Picking one of the crystals that contain arsenic by its Debye temperature

To find which of 13 crystals that contain arsenic had a Debye temperature of 228 K (tolerance 10 K), I calculated the Debye temperature candidate by candidate using UPET with PET-MAD-S 1.6.

The volume per atom of each candidate was already known from earlier calculations:

<table>
<tr><th>candidate</th><th>structure</th><th>volume per atom (Å³)</th></tr>
<tr><td>KAsTe2</td><td>P4/mbm</td><td>34.245</td></tr>
<tr><td>Al3GaSbAs3</td><td>R3m</td><td>24.459</td></tr>
<tr><td>In4SbAs2P</td><td>P3m1</td><td>29.224</td></tr>
<tr><td>AlAs</td><td>NiAs type</td><td>18.215</td></tr>
<tr><td>CdGeAs2</td><td>I-42d</td><td>25.269</td></tr>
<tr><td>Zr2Hf2AsC3</td><td>R-3m</td><td>14.450</td></tr>
<tr><td>BaAgAs</td><td>P6_3/mmc</td><td>27.779</td></tr>
<tr><td>Ga2SbAsN2</td><td>P3m1</td><td>17.310</td></tr>
<tr><td>Al2GaAs2P</td><td>P1</td><td>22.052</td></tr>
<tr><td>Al5GaAs3P3</td><td>Cm</td><td>21.678</td></tr>
<tr><td>ThAs</td><td>CsCl type</td><td>24.076</td></tr>
<tr><td>Ga6Sb5As</td><td>Cm</td><td>27.840</td></tr>
<tr><td>Ga3As2N</td><td>P3m1</td><td>18.795</td></tr>
</table>

For crystals that contain arsenic, a larger volume per atom had mostly gone with a lower Debye temperature in earlier results. I chose candidates with that in mind.

First I calculated Al5GaAs3P3. Its Debye temperature was 427 K. Too high, so I moved to a larger volume per atom and tried KAsTe2, whose volume per atom is 34.245 Å³. The result was 140 K. Joining the last two results with a straight line gave about 30.392 Å³ for the volume per atom needed. I picked In4SbAs2P (29.224 Å³), the nearest one left, and got 232 K. That matched the target of 228 K within the tolerance, which made this crystal the answer.